### Si (diamond): density against biaxial strain in the (110) plane

We search for the biaxial strain in the (110) plane that brings the density of Si (diamond) to 2.363 g/cm³. The tolerance is 0.010 g/cm³. All runs use PBEsol in GPAW 26.7.0. Calculations can be done for -3, -1.5, 0, +1.5 and +3 % and for no other setting.

A run at 0 % comes first. It gives 2.317 g/cm³.

The value so far is too low. We know that stretching a crystal usually lowers its density. This points to -1.5 % as the next setting. It gives 2.367 g/cm³. The result lies within the tolerance. No further runs are needed.